**Looking for a target effective hole mass among crystals that contain scandium**

The goal: among 11 crystals that contain scandium, find an effective hole mass of 0.7 mₑ. Within 0.1 mₑ is fine. The effective hole mass comes from PBEsol, run in Quantum ESPRESSO 7.5, candidate by candidate. Earlier calculations gave the minimum direct gap for every candidate. The table lists them.

```
candidate             minimum direct gap (eV)
ScGaSb2 (P3m1)                           0.49
Sc2AlGaN4 (I-4)                          2.83
ScAl6GaN8 (C2/m)                         2.86
ScZn2CuS4 (I-42m)                        1.94
Sc2TeS2 (Immm)                           1.07
ScZn2InO5 (P6_3/mmc)                     1.63
YSc2GaN4 (I4/mmm)                        0.43
Sc2AsN (Cm)                              1.08
YSc6InN8 (C2/m)                          0.33
Sc2AlGaN4 (R3m)                          1.39
ScAlO3 (R32)                             4.52
```

Here is a useful trend. Among crystals that contain scandium, when the minimum direct gap is larger, the effective hole mass is mostly larger too. Earlier results show this. We follow it. Let's begin with Sc2TeS2. We get 0.2 mₑ. The value is too low, so we move to a larger minimum direct gap. We take ScZn2CuS4 (1.94 eV) and get 1.1 mₑ. A linear estimate from the last two results says: minimum direct gap near 1.55 eV. The nearest candidate left is ScZn2InO5, with 1.63 eV. Result: 1.0 mₑ. Too high. So next we want a smaller minimum direct gap. That's Sc2AsN, at 1.08 eV. It gives 0.5 mₑ. Draw a straight line through the last two results. Target at a minimum direct gap of about 1.30 eV. So we take Sc2AlGaN4 (R3m), whose minimum direct gap is 1.39 eV. That gives 0.7 mₑ. That is within the tolerance of the target. So we have found it, after five runs.